## Sn2Pb2I7Br (single layer): setting the minimum direct gap by biaxial strain in its plane

The aim is to find the biaxial strain in its plane at which the minimum direct gap of Sn2Pb2I7Br (single layer) reaches 2.48 eV, to within 0.01 eV. Calculations with PBE in GPAW 26.7.0 are used for this. The available settings are limited to 0, +1, +2 and +4 %.

At 0 %, the first result is 2.54 eV. The search began at one end of the range, where the value came out too high. Moving to the only side left, +1 % gives 2.47 eV. That meets the target of 2.48 eV within the tolerance, and the search stops after two runs.